## Determination of the biaxial strain in its plane that yields a target mean nearest-neighbour distance in SnS2 (single layer)

For SnS2 (single layer), the biaxial strain in its plane is sought that yields a mean nearest-neighbour distance of 2.558 Å, with a tolerance of 0.002 Å. Answers are obtained from PET-OMAD-S calculations carried out with UPET. In the present work, only the settings -2.4, -1.2, 0, +1.2 and +2.4 % were accessible to calculation.

We begin at 0 %, which gives 2.570 Å.

The current value is too high. As stretching a crystal usually moves its atoms apart, the appropriate next setting is -1.2 %, for which the calculation returned 2.558 Å.

With 2.558 Å at -1.2 %, the target of 2.558 Å is reached after two runs.